Pressure needed for the target density of Si5Ge2C3 (Imm2)

At which pressure does the density of Si5Ge2C3 (Imm2) come to 3.643 g/cm³, within 0.009 g/cm³? We answer this with PBE calculations in CP2K 2026.2. At present, runs can be done only at 0, 1.5, 3 and 6 GPa.

At 3 GPa, the first run gives 3.663 g/cm³. It is known that pressure raises the density. With the value too high, the next setting is 1.5 GPa, and it gives 3.618 g/cm³. The target of 3.643 g/cm³ lies between the results for 1.5 GPa and 3 GPa, which are neighbouring settings, but neither result is within tolerance. The closest is 3 GPa, with 3.663 g/cm³. A straight line between the two results reaches the target at about 2.3 GPa.